Screening crystals of space group Cm for a target value of volume per atom

Among 11 crystals of space group Cm, we look for one whose volume per atom comes to 17.944 Å³ within 0.400 Å³, calculating the volume per atom with PBE+D3(BJ) in the unnamed code for one candidate after another. The table below lists the mean atomic mass, already known, for each of the candidates.

```
candidate       mean atomic mass (u)
VWMo2O8                         46.2
Ta2Re2Te3S5                    106.5
As4SeS5                         53.9
V2W2Te3S5                       84.4
NbReMoS6                        63.0
W4Se5S3                        102.2
W4Te3S5                        106.5
NbMoS4                          52.8
Ga3Tl3TeSe5                    112.1
Re2Mo2Te3Se2S3                 100.1
CdBrCl                          75.9
```

Earlier results for crystals of space group Cm show that those with a higher mean atomic mass mostly have a larger volume per atom as well, and this guides the choice among the candidates.

Taking Ga3Tl3TeSe5 as the first candidate, we obtain a volume per atom of 28.448 Å³. As the last result is too high, we move to NbMoS4, whose mean atomic mass is lower at 52.8 u, and obtain 17.671 Å³. That agrees with 17.944 Å³ within the tolerance, so this crystal is the one we were looking for.